Matching a required band gap among crystals that contain nitrogen

Calculations with AM05 in Elk, made for one candidate at a time, are to find which of 15 crystals that contain nitrogen has a band gap of 1.196 eV, within 0.200 eV. The crystal structures had been relaxed beforehand with PBEsol. The search can draw on the mean atomic mass of each candidate, already known and given in the table below.

| candidate | structure | mean atomic mass (u) |
|---|---|---|
| ScAl2InN4 | P3m1 | 33.7 |
| ZrHfN2 | P4/mmm | 74.4 |
| InAlN2 | P-4m2 | 42.5 |
| Y3AlN4 | Cmmm | 43.7 |
| Sc3InN | Pm-3m | 52.7 |
| InN | zinc blende | 64.4 |
| HfTiN2 | P4/mmm | 63.6 |
| AlGaPN | Pmm2 | 35.4 |
| Al3InN4 | P3m1 | 31.5 |
| GaInN2 | R-3m | 53.1 |
| Cu2CN2 | I4/mmm | 33.4 |
| AlN | rock salt | 20.5 |
| AlN | wurtzite | 20.5 |
| TiTaCN | P3m1 | 63.7 |
| ZrN | rock salt | 52.6 |

Among crystals that contain nitrogen, a higher mean atomic mass has mostly gone together with a smaller band gap in earlier results, and the choice of candidates follows this trend.

The first candidate is ZrHfN2, whose band gap comes out as 0.000 eV. This is too low, so a crystal with a lower mean atomic mass comes next: HfTiN2, with a mean atomic mass of 63.6 u. It gives 0.000 eV. Too low a result calls for a lower mean atomic mass. The choice falls on ZrN, whose mean atomic mass is 52.6 u, and it gives 0.000 eV. Since the value is too low, InAlN2 is chosen next for its lower mean atomic mass of 42.5 u. It yields 1.174 eV. This crystal is therefore the one sought, and the search ends.